An elastic constant C13 of 150.8 GPa, to within 4.0 GPa, is sought among 11 crystals of space group P-4m2. Each candidate in turn is calculated with PET-OMAD-S in UPET 0.3.1.

Previous calculations give the mean nearest-neighbour distance for each of the candidates. These values are set out in the table that follows.

```
candidate,mean nearest-neighbour distance (Å)
B2AsN,1.7755
Ga3InAs4,2.4823
AlBP2,2.1080
ScAl2Ga3N6,1.9380
Si2GeSn,2.4664
Si5Ge6Pb,2.4313
Ti2ZnCuSi4,2.5240
AlInP2,2.4205
Si7C,2.2097
InBP2,2.1641
CdHgS2,2.5284
```

Previous work on crystals of space group P-4m2 shows that a larger mean nearest-neighbour distance usually goes with a lower elastic constant C13. Within crystals of space group P-4m2, this serves as a guide when choosing which candidate to calculate. Beginning with Si7C, the result is 72.4 GPa. Since the result falls short of the target, ScAl2Ga3N6 is chosen next for its smaller mean nearest-neighbour distance of 1.9380 Å. Its value is 140.4 GPa. Too low, so the search moves to a smaller mean nearest-neighbour distance. B2AsN, at 1.7755 Å, yields 151.7 GPa. Being within the tolerance, this crystal satisfies the search, and no further candidates are examined.